The question addressed was at which shear strain between [110] and [001] the mean nearest-neighbour distance of Ba2Sb (I4/mmm) attains 3.5855 Å, within 0.0005 Å. It was answered by PBE calculations performed with VASP. Calculations can be performed only at the following settings: 0, +1.8, +3.6 and +5.4 %.

The starting point was +3.6 %, for which 3.5793 Å was found.

The first value lies below the target. To establish which way to proceed, a second run was carried out at +5.4 %. The result was 3.5761 Å.

Drawing a straight line through the last two points yields about +0.1 % for the target. The next run was therefore performed at 0 %, giving 3.5854 Å.

With 3.5854 Å at 0 %, the target of 3.5855 Å is met. The search required three runs.